### Picking one of the sheets that contain tin by its energy above the bulk

We search 11 sheets that contain tin for an energy above the bulk of 0.20 J/m², allowing a deviation of 0.01 J/m². The calculations, one candidate at a time, use PBE+D3(BJ) in CP2K 2026.2.

Before starting, we gather the mean nearest-neighbour distance of each candidate from earlier calculations in the following table.

```
candidate	form	mean nearest-neighbour distance (Å)
SnPbI4	3 layers	3.224
GeSn3S8	single layer	2.529
GeSnSe4	single layer	2.626
GeSnS4	2 layers	2.469
SnSe2	4 layers	2.748
SnSeS	single layer	2.657
Sn2SeS3	2 layers	2.630
Sn3Se2S4	single layer	2.628
CuSnO2	3 layers	2.042
SnO	5 layers	2.271
GeSn2Se6	2 layers	2.653
```

For sheets that contain tin, earlier results suggest that a larger mean nearest-neighbour distance mostly goes with a lower energy above the bulk. This trend helps us decide which candidate to try next. We begin the search with CuSnO2, obtaining an energy above the bulk of 0.44 J/m². Too high. A crystal with a larger mean nearest-neighbour distance should bring us closer, so we try SnSe2 with 2.748 Å, which gives 0.40 J/m². Since we are above the target, the next candidate should have a larger mean nearest-neighbour distance. We choose SnPbI4, whose mean nearest-neighbour distance is 3.224 Å, and get 0.20 J/m². The calculation for SnPbI4 gives 0.20 J/m², within the tolerance, so we stop here after three runs.